Among 9 crystals that contain zinc, we look for one whose maximum zone-centre phonon frequency without LO shift comes to 701 cm⁻¹, allowing 20 cm⁻¹. The maximum zone-centre phonon frequency without LO shift is obtained with r2SCAN in the unnamed code, candidate by candidate. Each candidate has a bulk modulus known from earlier calculations. These values appear in the following table.

| candidate | structure | bulk modulus (GPa) |
|---|---|---|
| ZnSe | R3m | 65 |
| ZnCdO2 | P-4m2 | 127 |
| Mg5ZnSe6 | P4/mmm | 68 |
| ZnS | R3m | 78 |
| ScZnAlO4 | R3m | 192 |
| ZnAl2Se4 | I-4 | 45 |
| Zn2Cd2SeS3 | P3m1 | 63 |
| Zn2CdTe3 | P6_3mc | 45 |
| ZnSnO3 | R3c | 195 |

For crystals that contain zinc, earlier results link a higher bulk modulus to a higher maximum zone-centre phonon frequency without LO shift in most cases. The choice of the next candidate follows this rule.

1. For ZnSe, the first candidate, the calculation gives 241 cm⁻¹.
2. Being too low, the value points to a higher bulk modulus. Accordingly, ZnSnO3 (195 GPa) is calculated next, giving 700 cm⁻¹.

The crystal sought is therefore this one, found within the tolerance of the target after two runs.